**Screening crystals of space group P4/nmm by effective electron mass**

We search 8 crystals of space group P4/nmm for one with an effective electron mass of 0.536 mₑ, within 0.020 mₑ. One candidate at a time is calculated with optB88-vdW in SIESTA.

Each candidate's minimum direct gap is known from earlier calculations. The values are:

| candidate | minimum direct gap (eV) |
|---|---|
| BiIO | 1.637 |
| CaMgBiF | 1.083 |
| YIO | 3.644 |
| SrSnBr4 | 2.564 |
| BaO | 3.477 |
| CdPbPF | 1.063 |
| SrO | 3.307 |
| CaZnBiF | 0.372 |

The choice is guided by earlier results for crystals of space group P4/nmm. In these, the crystals with a larger minimum direct gap mostly also have a larger effective electron mass. The first candidate is CaZnBiF. Its effective electron mass comes out as 0.164 mₑ. Too low. Following the rule of thumb, we pick BiIO, with a larger minimum direct gap of 1.637 eV. The result is 0.254 mₑ. This is too low, so the next candidate should have a larger minimum direct gap. We take SrSnBr4, whose minimum direct gap is 2.564 eV. It gives 0.524 mₑ. The result lies within the tolerance around the target, which makes this crystal the answer to the search.